Selecting from crystals that contain gallium by formation energy

Calculations with PBEsol in CP2K 2026.2 are used to find which of 11 crystals that contain gallium has a formation energy of -3.18 eV/atom to within 0.04 eV/atom, treating one candidate at a time. The mean atomic mass is already known for each candidate and is listed in the following table.

```
candidate   structure  mean atomic mass (u)
ScAl2GaN4        P4mm                    28
GaInSe3        I4/mcm                    84
AlGaIn2S5O         Cm                    50
Sc3GaO6            R3                    30
Ga3SbAsP         P3m1                    73
GaAs        rock salt                    72
LiGaS2          I-42d                    35
GaAlN2             C2                    31
Al2GaInSe6      P-6m2                    71
Sc3GaIn2N6         R3                    43
Al2GaInS6       P-3m1                    43
```

Among crystals that contain gallium, earlier results indicate that a higher mean atomic mass mostly goes with a higher formation energy. The search uses this as a guide.

Beginning with Al2GaInSe6, the calculation yields a formation energy of -0.38 eV/atom. Since the value exceeds the target, the next candidate should have a lower mean atomic mass. The calculation for Sc3GaO6, whose mean atomic mass is 30 u, gives -3.17 eV/atom. The crystal thus meets the target of -3.18 eV/atom, and the search concludes.